### Locating a crystal with a chosen band gap among crystals that contain potassium

Our target is a band gap of 11.779 eV, within 0.400 eV, among 9 crystals that contain potassium. Candidates are calculated one at a time with G0W0@PBE in VASP. Before the calculations reported here, each structure was relaxed with PBEsol.

The mean atomic mass of each candidate is already available, as the following table shows.

```
candidate,mean atomic mass (u)
KSbF6 (Fm-3m),34.36
KCl (rock salt),37.27
KLaTi2O6 (Pmm2),36.97
K3Bi (Fm-3m),81.57
K2PtC2 (P-3m1),59.46
KNaAl2Te4 (I422),78.31
K4HgAsP (R3m),66.13
K2PdSe2 (Immm),68.51
K2SiF6 (Fm-3m),24.47
```

Earlier results for crystals that contain potassium show that those with a higher mean atomic mass mostly have a smaller band gap, and we use this to guide the choice among them. We begin with K4HgAsP, whose band gap comes out at 1.713 eV. The result falls short of the target, which points to a lower mean atomic mass. We therefore take K2SiF6 (24.47 u) and obtain 11.855 eV. The result falls within the tolerance, so this is the crystal the search was after.